At which strain along [100] under uniaxial stress does TiO2 (I4_1/amd) reach a mean nearest-neighbour distance of 1.929 Å, within 0.001 Å? We answer this with PET-MAD-S 1.6+D3(BJ) calculations in UPET. Runs can only be done at -0.75, 0, +0.75 and +1.5 %.

We start at +1.5 % and obtain 1.933 Å. So far the result is too high. Given that stretching a crystal usually moves its atoms apart, +0.75 % is the natural next step, and it gives 1.931 Å. Next, a linear estimate: about 0.00 %. The nearest available setting is 0 %, and it gives 1.929 Å. That is close enough to the target of 1.929 Å, and the search stops here.